Matching a wanted mean nearest-neighbour distance within crystals that contain niobium

Which of 17 crystals that contain niobium has a mean nearest-neighbour distance of 2.2921 Å, within 0.0300 Å? I worked through them one at a time with BLYP calculations in SIESTA.

These are the candidates and their mean atomic mass, which I already had.

| candidate | structure | mean atomic mass (u) |
|---|---|---|
| Ba3MgNb2O9 | P-3m1 | 51.07 |
| Sr2HfNbO6 | P4/mmm | 54.26 |
| Ca2ScNbO6 | P4/mmm | 31.40 |
| LiNbO3 | cubic perovskite | 29.57 |
| Sr2TiNbO6 | P4/mmm | 41.20 |
| Nb3Ga | Pm-3n | 87.11 |
| Nb2O5 | Pbam | 37.97 |
| Ta2Nb3VN6 | P3 | 64.63 |
| AgNbO3 | R3c | 49.75 |
| KNbO3 | cubic perovskite | 36.00 |
| K2TaNbO6 | R3m | 44.80 |
| TaNb3C2N2 | Pmm2 | 63.96 |
| Ca2NbSbO6 | P4/mmm | 39.08 |
| Nb4AsP3 | C2 | 67.43 |
| NaLiTaNbO6 | C2 | 39.98 |
| ZrNbW2C4 | C2/m | 74.98 |
| NbMo | Cmmm | 94.43 |

Among crystals that contain niobium, a higher mean atomic mass has mostly gone with a larger mean nearest-neighbour distance in earlier results. I relied on that when picking candidates. First I calculated Nb4AsP3 and got 2.5954 Å. Since the value is too high, the next choice is K2TaNbO6, whose mean atomic mass is lower at 44.80 u. The result is 2.1096 Å. A linear estimate from the last two results gives a mean atomic mass of roughly 53.30 u, so I went with Sr2HfNbO6 (54.26 u), the closest left, and got 2.2349 Å. A straight line through the last two results puts the target at a mean atomic mass of about 58.58 u. Of the candidates left, TaNb3C2N2 comes nearest with 63.96 u, and it gives 2.2764 Å. That matches 2.2921 Å, so this is the crystal I was after, found in four runs.